Using G0W0@PBE in VASP, we calculate the band gap of 10 crystals of three elements one by one until one reaches 4.93 eV within 0.10 eV. We take the crystal structures as relaxed with PBE and do not relax them again. The following table lists the mean atomic mass, known beforehand for every candidate.

```
candidate     structure  mean atomic mass (u)
NaNbO3              R3m                    33
Sc3GaN4           P-43m                    33
Ca2NCl            P-3m1                    32
AlGa2N3          P6_3mc                    35
InAlN2             R-3m                    42
Ca2NF             P-3m1                    28
NaLiO      half-Heusler                    15
Mg2PCl             P3m1                    29
LiHF2              R-3m                    11
KSbS2              R-3m                    56
```

Earlier work on crystals of three elements shows the band gap mostly falling as the mean atomic mass rises, so candidates with a higher mean atomic mass are expected to have a smaller band gap.

Our first calculation, on Ca2NCl, returns 3.26 eV.

Too low. The next candidate, Ca2NF, has a lower mean atomic mass (28 u) and yields 2.43 eV.

The rule of thumb fails for Ca2NF, whose result moves away from the target, showing that the mean atomic mass does not settle everything. The search proceeds. Since the value lies below the target, we choose a lower mean atomic mass and calculate NaLiO (15 u), which gives 4.89 eV.

With this result the search finds its crystal and stops after three runs.